This entry searches for the biaxial strain in the (0001) plane at which the strain normal to the plane of SiC (wurtzite) is −0.17 %, allowing 0.02 %. Tersoff calculations in LAMMPS supply the values. The setup allows runs at -1, -0.5, +0.5 and +1 %, with no settings in between or beyond these.

I start at +0.5 %, which gives −0.09 %. The value so far is too high. Since a crystal that is stretched in a plane usually gets thinner across it, the next run moves to +1 %, which gives −0.18 %. That is close enough to the target of −0.17 %, and the search stops after two runs. Between the runs, an interpolation puts the exact value of −0.17 % at about +0.944 %.